**Strain along a shortest lattice vector under uniaxial stress as a handle on the effective hole mass of TiPt2Se4S2 (single layer)**

Here's the question: at which strain along a shortest lattice vector under uniaxial stress does the effective hole mass of TiPt2Se4S2 (single layer) reach 0.295 mₑ, to within 0.005 mₑ? We answer it with r2SCAN calculations in VASP. The runs available to us cover -2, -1, 0, +1 and +2 %, and nothing in between.

Our first run is at 0 %, and it returns 0.346 mₑ.

Too high, then. With a single point there's no telling which direction helps, so we try −1 % and get 0.319 mₑ.

Drawing a straight line through these two points, the target falls at roughly −1.9 %. We go to −2 %, the closest setting we can use, and get 0.292 mₑ.

That is within the tolerance, so we stop.